Locating the biaxial strain in the (0001) plane at which InCuTe2 (R3m) reached the desired mean nearest-neighbour distance

In this section, the biaxial strain in the (0001) plane was sought at which the mean nearest-neighbour distance of InCuTe2 (R3m) reached 2.663 Å to within 0.002 Å. The runs were made with PBEsol in CP2K. No settings other than -1.6, -0.8, 0, +0.8 and +1.6 % could be used for the runs.

At 0 %, the first calculation yielded 2.647 Å. The current result was too low. As stretching a crystal usually moves its atoms apart, the setting was moved to +1.6 %, where the value came out at 2.668 Å. The runs at 0 % and +1.6 % enclosed the target. The next setting, +0.8 %, was taken from between them and gave 2.660 Å. Neither of the neighbouring settings +0.8 % and +1.6 % gave a result within the tolerance, although the target of 2.663 Å lay between them. Of the two, +0.8 % was closer, with 2.660 Å. By a straight line between the results, the target corresponded to about +1.10 %.

The runs described above are listed in the table below in the order in which they were carried out.

| strain (%) | mean nearest-neighbour distance (Å) |
|---|---|
| 0 | 2.647 |
| 1.6 | 2.668 |
| 0.8 | 2.660 |